Among 14 crystals that contain gallium, one was sought whose minimum direct gap came to 0.668 eV, to within 0.090 eV. The candidates were calculated one by one with r2SCAN+D3(BJ), using VASP 6.6.1.

The table below lists the mean nearest-neighbour distance of the candidates, taken from earlier calculations.

```
candidate   structure  mean nearest-neighbour distance (Å)
Ga3AlN4         P-4m2                               1.9225
GaAgO2           R-3m                               2.0167
GaB7P8           Pmm2                               1.8777
GaInO3       P6_3/mmc                               1.9867
Ga4Te2SeS        P3m1                               2.4793
GaB3AsN3         Pmm2                               1.5591
AlGaIn2Sb4       Pmm2                               2.7044
Ga2SeS           C2/m                               2.3641
GaSeBr7            Pc                               2.3391
AlGaBN3            Cm                               1.7070
Ga3AsP2          P3m1                               2.3626
Ga3InSe4           Cm                               2.4735
GaB3N4           C2/m                               1.5074
Ga3SbP2          P3m1                               2.3904
```

Among crystals that contain gallium, a larger mean nearest-neighbour distance had mostly gone with a smaller minimum direct gap in earlier results. The choice of candidates followed this trend.

The search began with GaB3AsN3, which gave 1.164 eV. As the value was above the target, AlGaBN3 was calculated next, having a larger mean nearest-neighbour distance, 1.7070 Å. It gave 2.796 eV. Contrary to the rule of thumb, AlGaBN3 gave a value further from the target. The mean nearest-neighbour distance was thus not the only factor, and the search continued. As the value was above the target, Ga4Te2SeS was calculated next, having a larger mean nearest-neighbour distance, 2.4793 Å. It gave 0.633 eV. This result met the target of 0.668 eV within the tolerance, so the crystal sought had been identified after three runs.